In this exercise, we look for the biaxial strain in the (001) plane at which MgGeO3 (C2/m) has a strain normal to the plane of 2.898 %, to within 0.300 %. The calculations use PBEsol in VASP 6.6.1. Keep in mind that runs exist for -3, -1.5, +1.5 and +3 % only.

Starting at +1.5 %, we obtain −1.345 %. The current value is too low. We know that a crystal that is stretched in a plane usually gets thinner across it. That points to −1.5 % as the next setting, and it gives 1.352 %.

A straight line through the last two runs reaches the target at about −3.2 %. The nearest available setting is −3 %, which gives 2.701 %. That is close enough to the target of 2.898 %, and we stop after three runs.